## Searching over biaxial strain in the (0001) plane for a target in-plane stress in LiIO3 (P6_3)

The task is to find the biaxial strain in the (0001) plane at which LiIO3 (P6_3) has an in-plane stress of −2.517 GPa. A result within 0.200 GPa counts. We use PW91 in SIESTA. Runs are possible at -2, -1, +1 and +2 %, and at no other setting.

The first run is at +1 %. It gives 1.219 GPa. We are too high at the moment. Recall that more stretching needs more tensile stress. This points us to −1 %, which gives −1.184 GPa. From a straight line through the last two results, we expect the target near −2.1 %. The nearest setting on offer is −2 %. There we get −2.625 GPa. The result lies within the tolerance. The search is over after three runs.